Which strain along [0001] under uniaxial stress gives LiInO2 (R-3m) a density of 5.782 g/cm³, within 0.006 g/cm³? To find out, we calculate the density with PBE+D3(BJ) in CP2K at several settings. The choice is restricted to -1.5, -0.75, 0, +0.75 and +1.5 %, since these are the only settings at which a run can be made.

The search opens with a run at 0 %, which gives 5.749 g/cm³. So far the value is too low. Physics gives a clear hint here: stretching a crystal usually lowers its density. Following that hint, we move to −0.75 % and obtain 5.781 g/cm³. This result lies within the tolerance, which completes the search.